Matching a prescribed effective electron mass within a set of crystals of four elements

Aim: a crystal among 12 crystals of four elements with an effective electron mass of 0.44 mₑ, within 0.02 mₑ. Method: PBEsol in VASP, one candidate at a time.

The table below lists the minimum direct gap of each candidate, taken from earlier calculations.

```
candidate    structure  minimum direct gap (eV)
Mg2HgSe2S        I-4m2                     1.02
TiCdCu2Te4       I-42m                     0.43
Ba2Bi2Se3O2       C2/m                     1.34
Pt4Te3SeS4         R3m                     0.68
Mg4PbSe2S3        I4mm                     1.13
CaCdB4H16         Cmm2                     4.82
HfSiGeO6            P2                     4.57
CaZrSeO2        P4/mmm                     2.40
MgZnCd2Te4          Pm                     0.96
Li2ScInO4        P-3m1                     2.37
NaLiTa2O6         Pmm2                     2.27
Ba2ZrPbO6         I4/m                     2.19
```

For crystals of four elements, earlier results show the minimum direct gap and the effective electron mass mostly rising together: a larger minimum direct gap, a larger effective electron mass. I choose the candidates with this in mind.

I start with MgZnCd2Te4. Its effective electron mass comes out as 0.09 mₑ. Too low. The next candidate has a larger minimum direct gap: CaZrSeO2 (2.40 eV). The result is 0.43 mₑ. With this crystal the target is met, and I end the search after two runs.